### Searching crystals that contain sulfur for a target minimum direct gap

Here the task is to find, among 10 crystals that contain sulfur, a crystal with a minimum direct gap of 0.90 eV, within 0.06 eV. The minimum direct gap is calculated in VASP with PBEsol, candidate by candidate. The table below lists the formation energy of each candidate, taken from calculations made earlier.

| candidate | structure | formation energy (eV/atom) |
|---|---|---|
| K4SeS | R-3m | −1.08 |
| MgPb2SeS2 | P-3m1 | −0.79 |
| Ag6MoGeS8 | Pm | −0.24 |
| Mg2SeS | P6_3mc | −1.31 |
| VCu3S4 | P-43m | −0.63 |
| Ag5BiS4 | Cmc2_1 | −0.11 |
| RuSbS | P2_1/c | −0.53 |
| NaGaTeS | R3m | −0.65 |
| K2VAgS4 | Fddd | −0.96 |
| Tl2Ag2SnS4 | Ibam | −0.28 |

Since earlier results for crystals that contain sulfur mostly pair a higher formation energy with a smaller minimum direct gap, the candidates are chosen accordingly.

First, K4SeS is calculated. Its minimum direct gap comes out as 2.22 eV. The result is too high. The next candidate therefore has a higher formation energy: Tl2Ag2SnS4, at −0.28 eV/atom, which gives 1.28 eV. This is too high, so a crystal with a higher formation energy comes next: Ag5BiS4, with a formation energy of −0.11 eV/atom. It gives 0.49 eV. A straight line through the last two results suggests a formation energy near −0.20 eV/atom. Ag6MoGeS8, at −0.24 eV/atom, is the nearest remaining candidate and yields 0.87 eV. It is thus the crystal that was looked for.